## Search for the strain along [0001] under uniaxial stress that yields a specified minimum direct gap in InP (wurtzite)

The question addressed here is which strain along [0001] under uniaxial stress yields a minimum direct gap of 0.175 eV for InP (wurtzite), within 0.020 eV. It is answered by PBE calculations in FLEUR MaX-R8.1. Runs are possible at 0, +1.5, +3 and +4.5 % only, and no other settings were considered.

A first run at 0 % gives 0.516 eV. Since the value at the extreme setting used first was too high, the search was continued on the only remaining side, with +1.5 %. A value of 0.410 eV was obtained.

A linear estimate from the last two runs places the target at about +4.8 %. The calculation is therefore performed at +4.5 %, the closest available setting, and yields 0.179 eV. This result meets the target within the tolerance. The search was accordingly concluded, three runs having been made in all.

A complete list of the runs, arranged in the sequence in which they were carried out, is given in the table below.

```
strain (%)  minimum direct gap (eV)
0                             0.516
1.5                           0.410
4.5                           0.179
```